The defect formation energy of 9 germanium vacancies in crystals that contain tellurium is calculated one candidate at a time, with PET-OMat-S in UPET 0.3.1, until one reaches 0.467 eV within 0.040 eV. The table gives the outward shift of the neighbours of every candidate from earlier calculations.

\begin{tabular}{lrrr}
\hline
candidate & crystal structure & defect & mean outward shift of neighbours (Å) \\
\hline
GeSb2Te4 & R-3m & Ge vacancy, cell of 27 atoms & 0.0 \\
Ge7Te6Se & R3 & Ge vacancy (site 3 of 3), cell of 27 atoms & 0.0 \\
Ge4SnTe4S & Cm & Ge vacancy (next to 3 Te), cell of 29 atoms & 0.1 \\
GeBiSbTe4 & – & Ge vacancy, sheet, cell of 27 atoms & -0.2 \\
Ge7Te4SeS2 & Cm & Ge vacancy (site 3 of 7), cell of 41 atoms & 0.3 \\
Ge2SnTe2Se & P3m1 & Ge vacancy (6-fold site), cell of 23 atoms & 0.1 \\
GeSb2Te3Se & – & Ge vacancy, sheet, cell of 27 atoms & 0.1 \\
GaGeTe & – & Ge vacancy, sheet, cell of 23 atoms & -0.5 \\
GeSn2Te4 & C2/m & Ge vacancy, cell of 34 atoms & 0.0 \\
\hline
\end{tabular}

Among germanium vacancies in crystals that contain tellurium, those with a larger outward shift of the neighbours have mostly had a lower defect formation energy in earlier results, and the search uses this.

1. The search starts with the Ge vacancy in GaGeTe, which gives 2.106 eV.
2. The value lies above the target, so the Ge vacancy in Ge4SnTe4S is chosen for its larger outward shift of the neighbours, 0.1 Å. It yields 0.142 eV.
3. The result lies below the target, so the Ge vacancy in GeSb2Te4 is tried next, as its outward shift of the neighbours is smaller (0.0 Å). It gives 0.454 eV.

This meets the target within the tolerance, so the search ends here with this crystal.